Search for the pressure at which HfSi2GeO8 (P3m1) reaches a set band gap

I want to find the pressure at which HfSi2GeO8 (P3m1) has a band gap of 6.08 eV, within 0.01 eV. For this, I run HSE06@PBE calculations in GPAW 26.7.0. I took the crystal structures from a previous relaxation with r2SCAN. I can run the calculations only at the following settings: 0, 1.5, 3 and 4.5 GPa.

The first run, at 0 GPa, gives 5.95 eV. Because the starting setting was already at the edge of the range and its result was too low, the search can only move in one direction. I take 3 GPa and obtain 6.09 eV. With this the target is met, and I close the search after two runs. Interpolating between the runs, I would expect exactly 6.08 eV at about 2.79 GPa.